**Memo: which of the crystals with the wurtzite structure meets the wanted minimum direct gap**

The question is which of 10 crystals with the wurtzite structure has a minimum direct gap of 8.2 eV, within 0.2 eV. I calculate the minimum direct gap with rev-vdW-DF2 in Quantum ESPRESSO, one candidate at a time. From earlier calculations I already have the volume per atom of every candidate. They are listed here.

| candidate | volume per atom (Å³) |
|---|---|
| BeSe | 17.2 |
| GeSe | 28.4 |
| BP | 11.7 |
| GaAs | 23.0 |
| BN | 5.9 |
| GeTe | 34.1 |
| SnO | 20.2 |
| SnSe | 34.0 |
| PbO | 21.7 |
| BeS | 14.4 |

Earlier results for crystals with the wurtzite structure show that those with a larger volume per atom mostly have a smaller minimum direct gap. This relation guides the choice among the candidates. For SnSe, the first candidate, I get 0.7 eV. The value lies below the target, which points to a smaller volume per atom. The next candidate is BN, with 5.9 Å³, and it yields 8.3 eV. That is within tolerance of the target, so this is the crystal the search was for.